# Setting the volume per atom of Ni2Pt2SiGe3 (Pm) through control of strain along [001] under uniaxial stress

For Ni2Pt2SiGe3 (Pm), the strain along [001] under uniaxial stress is sought at which the volume per atom comes to 15.18 Å³, with a tolerance of 0.01 Å³. Each run uses PBE as implemented in CP2K 2026.2. The available runs are restricted to the settings -0.5, 0, +0.5 and +1 %.

A first calculation at 0 % gives 15.12 Å³. As the current value is too low and stretching a crystal usually gives it more volume, the search moves to +0.5 %. The result there is 15.15 Å³.

A straight line through the last two runs reaches the target at about +1.00 %. The nearest available setting is +1 %, which gives 15.18 Å³. This lies within the tolerance, and the search is complete after three runs.